The biaxial strain in its plane at which BiSbTe3 (single layer) has the wanted film height

Goal: find the biaxial strain in its plane at which BiSbTe3 (single layer) has a film height of 7.249 Å (±0.009 Å). All runs used PBEsol in VASP 6.6.1. Runs are only available at 0, +0.8, +1.6 and +2.4 %.

Starting at 0 %: 7.431 Å.

The value from the first run, at the edge of the available settings, is too high. That leaves one direction only, and +0.8 % gives 7.370 Å.

A linear estimate from the last two runs points to about +2.39 %, so I ran the nearest setting, +2.4 %: 7.245 Å.

So the answer is +2.4 %, giving 7.245 Å for a target of 7.249 Å, found in three runs.